The goal is a c-axis product of resistivity and mean free path of 48.14 ×10⁻¹⁶ Ω m² for MoSi2 (I4/mmm), with a tolerance of 0.30 ×10⁻¹⁶ Ω m². We vary the pressure and calculate each case with r2SCAN in the unnamed code. The choice is restricted. Runs are possible at 0, 3, 6, 9 and 12 GPa, and not at values in between.

Our first run is at 3 GPa. It yields 49.79 ×10⁻¹⁶ Ω m².
We are above the target so far. To learn which way to go, we calculate at 0 GPa as well, which gives 51.48 ×10⁻¹⁶ Ω m².
Drawing a straight line through the last two results, we expect the target near 5.9 GPa. We run at 6 GPa, the closest setting available, and obtain 48.23 ×10⁻¹⁶ Ω m².
We are now within the tolerance, and the search is complete.